Runs with PBEsol in the unnamed plane-wave code search for the biaxial strain in the (100) plane that brings the density of WP2 (Cmc2_1) to 9.467 g/cm³, within 0.020 g/cm³. At -2, -1, 0, +1 and +2 % a run is possible, and at no other setting.

A first calculation at 0 % returns 9.399 g/cm³. The value so far is too low. Since stretching a crystal usually lowers its density, the next setting is -1 %. It gives 9.523 g/cm³. Between -1 % and 0 %, two neighbouring settings, the result passes 9.467 g/cm³. Neither is close enough. -1 % is nearest, with 9.523 g/cm³. By a straight line, the target would be reached at about -0.5 %.